At what strain along [010] under uniaxial stress does the volume per atom of HfTiO4 (C2/m) reach 12.932 Å³, to within 0.009 Å³? We answer this with calculations using PBE in SIESTA. The choice is restricted to -1.5, 0, +1.5 and +3 %, since these are the only settings at which a run can be made.

Starting at 0 %, we find 12.979 Å³. So far the value is too high. Physics gives a clear hint here: stretching a crystal usually gives it more volume. Following that hint, we move to -1.5 % and obtain 12.929 Å³. That is close enough to the target of 12.932 Å³, so we stop.